At which thickness of a film with (110) faces does the surface energy of NiSi2 (fluorite) come to 1.100 J/m², within 0.002 J/m²? I answered this with PBE calculations in VASP 6.6.1. The settings are limited to 5.8, 9.6, 13.5 and 17.3 Å, so any run has to use one of them.

I started at 17.3 Å, which gave 1.095 J/m². The first run, made at the limit of the available settings, produced a value that was too low. All remaining candidates therefore lay on one side of it, and of these I took 13.5 Å, which gave 1.099 J/m². Since this lies within the tolerance, no further runs were needed. The search took two runs in total.